### Search over biaxial strain in the (001) plane for a chosen density of Si (diamond)

The question was at which biaxial strain in the (001) plane the density of Si (diamond) would be 2.28 g/cm³, with a tolerance of 0.01 g/cm³. It was answered by runs with PBE in VASP 6.6.1. The available settings were limited to -1, 0, +1 and +2 %, and no runs were made at other values.

A first calculation at -1 % yielded 2.31 g/cm³.

It was known that stretching a crystal usually lowers its density. As the value was too high, 0 % was chosen next, and it gave 2.28 g/cm³. This met the tolerance, and the search stopped after two runs.